Using PBEsol in VASP 6.6.1, we searched for the biaxial strain in the (001) plane at which MgSiO3 (Cmcm) has a minimum direct gap of 5.100 eV, within 0.030 eV. Only -3, -2, -1 and 0 % are available as settings for the runs.

The run at 0 % gives 4.949 eV.

An extreme setting was tried first. It gave a value that was too low, which left settings on one side only. The second run, with −1 %, gave 5.121 eV. This meets the target within the tolerance. The search required two runs.